We ask at which pressure the density of IrO2 (rutile) reaches 11.81 g/cm³, within 0.01 g/cm³, and answer this with r2SCAN calculations in the unnamed plane-wave code. No settings other than 0, 1.5, 3 and 4.5 GPa were considered in the runs.

The first run, at 0 GPa, gives 11.70 g/cm³.

The current value is too low, and the physics offers a clear guide here: pressure raises the density. Following this, the search turns to 3 GPa, where the value is 11.81 g/cm³. The value falls within the tolerance, and the search stops here, having used two runs.